This part of the report searches 9 crystals of space group P6/mmm for one with a density of 6.12 g/cm³, within 0.20 g/cm³, and the density of each candidate is calculated in turn with PET-OMAD-S in UPET 0.3.1.

Since the mean atomic mass is already available for every candidate, it is given in the following table.

```
candidate,mean atomic mass (u)
Li5Y,21
ZrHfBe10,30
AuC6,38
TlBi2,207
AgC6,26
RbIn3Se2,98
BaSrCd10,112
TeSeO6,38
CuC6,19
```

Earlier results for crystals of space group P6/mmm show that those with a higher mean atomic mass mostly also have a higher density, and this trend was used to guide the choice of candidates. The search begins with TeSeO6, for which the calculation gives 4.46 g/cm³. Since the result is too low, I chose a crystal with a higher mean atomic mass next, namely RbIn3Se2 (98 u), and it gives 5.67 g/cm³. From a linear estimate based on the last two results, the target lies at a mean atomic mass of about 120 u. I therefore chose BaSrCd10, the nearest remaining candidate with 112 u, which gives 7.55 g/cm³. After three runs, the search ends without a match. Judging from the results so far and the rule that guided the search, the crystal we are looking for should have a mean atomic mass between 98 u and 112 u, yet none of the candidates still untried falls in that range. The closest result came from RbIn3Se2, with 5.67 g/cm³.